Which of 11 films with (001) faces has a minimum direct gap of 3.116 eV, within 0.100 eV? The minimum direct gap is calculated with r2SCAN in VASP 6.6.1, one candidate at a time. Earlier calculations provide the mean nearest-neighbour distance for every candidate, as listed in the table.

| candidate | crystal structure | film | mean nearest-neighbour distance (Å) |
|---|---|---|---|
| GaAs(001) | Pa-3 | 3.5 Å | 2.40 |
| ZrTiO4(001) | C2/m | 14.4 Å | 1.93 |
| LaAs(001) | rock salt | 6.2 Å | 2.98 |
| AgCl(001) | rock salt | 8.2 Å | 2.74 |
| MgC2(001) | I4/mmm | 8.4 Å | 1.57 |
| InI(001) | Cmcm | 7.0 Å | 3.16 |
| YNbO4(001) | P2/c | 5.3 Å | 1.92 |
| SnO2(001) | Fd-3m | 4.5 Å | 2.04 |
| Ta2O5(001) | C2/c | 13.4 Å | 1.88 |
| BaSe(001) | rock salt | 16.7 Å | 3.28 |
| BaWO4(001) | I4_1/a | 12.5 Å | 1.95 |

Since earlier results for films with (001) faces show that those with a larger mean nearest-neighbour distance mostly have a smaller minimum direct gap, the mean nearest-neighbour distance of each candidate offered a guide to where its minimum direct gap would lie.

The first candidate is LaAs(001), and its minimum direct gap comes out as 0.373 eV. With the value too low, a candidate with a smaller mean nearest-neighbour distance follows. Ta2O5(001), whose mean nearest-neighbour distance is 1.88 Å, gives 3.319 eV. A straight line through the last two results puts the target at a mean nearest-neighbour distance of about 1.96 Å. Of the candidates left, BaWO4(001) comes nearest (1.95 Å), and it gives 5.000 eV. Against the rule of thumb, BaWO4(001) took the result further from the target. The mean nearest-neighbour distance is therefore not all that matters, and the search proceeds. With the value too high, a candidate with a larger mean nearest-neighbour distance follows. AgCl(001), whose mean nearest-neighbour distance is 2.74 Å, gives 3.026 eV. The crystal therefore meets the condition, and no further candidates need to be checked.